**Picking out one of the crystals that contain molybdenum by its density of states near the Fermi level**

The question is which of 13 crystals that contain molybdenum has a density of states near the Fermi level of 1.5 states/eV per atom, within 0.1 states/eV per atom. The density of states near the Fermi level is calculated for one candidate at a time with PBEsol in FLEUR. The geometries used here come from an earlier relaxation with PBE. Below are the candidates together with their mean atomic mass, which is known already.

| candidate | mean atomic mass (u) |
|---|---|
| WMo4 (I4/mmm) | 113.5 |
| TiMoN2 (P6_3/mmc) | 43.0 |
| MoSiGe (Cmmm) | 65.6 |
| TaMo3C4 (Pm-3m) | 64.6 |
| TiTaMo2 (Heusler) | 105.2 |
| MoN (NiAs type) | 55.0 |
| Ba2TiMoO6 (P4/mmm) | 51.4 |
| TaMo (Cmmm) | 138.4 |
| TaMo3 (Cu3Au type) | 117.2 |
| NbMoN2 (P-3m1) | 54.2 |
| VMoN2 (P-3m1) | 43.7 |
| HfMo2N3 (P-3m1) | 68.7 |
| Cu3Mo (P-6m2) | 71.6 |

In earlier results for crystals that contain molybdenum, those with a higher mean atomic mass have mostly had a higher density of states near the Fermi level as well, and this guides the choice here. First up is Cu3Mo, with a result of 0.7 states/eV per atom. Being too low, this calls for a candidate with a mean atomic mass that is higher. TaMo3, at 117.2 u, gives 1.5 states/eV per atom. That matches the target of 1.5 states/eV per atom, and the search ends after two runs.